**The biaxial strain in the (001) plane at which ScAlGaN3 (Imm2) attains a given density**

For ScAlGaN3 (Imm2), the aim is a density of 5.151 g/cm³, within 0.010 g/cm³, by adjusting the biaxial strain in the (001) plane. Each run is calculated with PET-MAD-S 1.6+D3(BJ) in UPET 0.3.1. Runs could be performed at -1, 0, +1 and +2 % and at no other settings.

At 0 %, the first run yields 5.314 g/cm³.

The value so far is too high. Since stretching a crystal usually lowers its density, the next setting is +1 %, which gives 5.229 g/cm³.

A linear estimate from the last two runs puts the target near +1.9 %. The closest setting available is +2 %, which gives 5.145 g/cm³.

This lies within the tolerance, and the search ends after three runs.